We seek, among 13 crystals that contain cobalt, a crystal whose maximum zone-centre phonon frequency without LO shift is 444.7 cm⁻¹ to within 20.0 cm⁻¹. Each candidate is calculated in turn using r2SCAN+rVV10 in the unnamed code. The mean atomic mass is already known for each candidate:

| candidate | mean atomic mass (u) |
|---|---|
| CdCoSe2 (P-4m2) | 82 |
| CoBr2 (CdI2 type) | 73 |
| Be3CoO4 (I-42m) | 19 |
| Li2MnCoP2 (P-4m2) | 32 |
| ZnCoSe2 (P-4m2) | 71 |
| Y2Al8Co (P4/mmm) | 41 |
| CoPbH3 (Cmcm) | 54 |
| TaCo2Ir (P4/mmm) | 123 |
| CoCl2 (CdI2 type) | 43 |
| TaCo2Rh (P4/mmm) | 100 |
| CoI2 (CdI2 type) | 104 |
| Y2CoSn8 (P4/mmm) | 108 |
| TaCo2Ru (P4/mmm) | 100 |

Among crystals that contain cobalt, a higher mean atomic mass mostly goes with a lower maximum zone-centre phonon frequency without LO shift, according to earlier results. The search uses this rule. We begin with CoCl2 and obtain 258.6 cm⁻¹. The result falls short of the target. We therefore choose Y2Al8Co, whose mean atomic mass is lower (41 u), and obtain 401.2 cm⁻¹. This is too low, so a crystal with a lower mean atomic mass is tried next: Li2MnCoP2, whose mean atomic mass is 32 u. It gives 433.5 cm⁻¹. This is the required crystal. The search took three runs.